Finding the share of Al replaced by Ga that gives AlN (rock salt) the volume per atom we want

The question was at which share of Al replaced by Ga the volume per atom of AlN (rock salt) reaches 8.11 Å³, within 0.05 Å³. I answered it with LDA calculations in Quantum ESPRESSO. The setup allows runs at 0, 25, 50, 75 and 100 %, but not at any other setting.

I started at 50 %, which gave 8.67 Å³.

Too high, but with only one run I couldn't tell which way to move. A second run at 25 % gave 8.40 Å³.

That went the right way but not far enough, so I went further, to 0 %. It gave 8.10 Å³.

That was close enough, so the search ended after three runs.

Interpolating between the runs, exactly 8.11 Å³ would be reached at about 0.8 %.